## Search over pressure for a chosen density of Hf2TaGeO8 (Pmm2)

Question: at which pressure does the density of Hf2TaGeO8 (Pmm2) reach 9.583 g/cm³, within 0.020 g/cm³? I answer it with MACE-MPA-0 calculations in MACE. I can only run the calculations at 0, 1.5, 3 and 6 GPa.

Starting point: 0 GPa, giving 9.273 g/cm³. The value so far is too low. Since pressure raises the density, I moved to 3 GPa, which gives 9.440 g/cm³. Drawing a straight line through the last two results, I expect the target near 5.6 GPa. I run the closest setting, 6 GPa, and get 9.593 g/cm³. This is close enough to 9.583 g/cm³, and the search ends.